Which strain along [100] under uniaxial stress gives PtRhPb4 (Cmme) a mean nearest-neighbour distance of 2.957 Å, to within 0.002 Å? Calculations with MACE-MPA-0 in MACE 0.3.16 are used to find out. Consider only -1, 0, +1 and +2 %, since runs at any other setting are not possible here.

The first run, at +2 %, gives 2.967 Å. With the value too high, the next setting is chosen on the side indicated by the fact that stretching a crystal usually moves its atoms apart. This is +1 %, and the result is 2.960 Å. Right direction, too small a step. At 0 % the calculation gives 2.951 Å. The settings 0 % and +1 % are neighbours, and the target 2.957 Å lies between their results, but neither result is within the tolerance. The closer of the two is +1 %, with 2.960 Å. Linear interpolation between the two results reaches the target at about +0.7 %.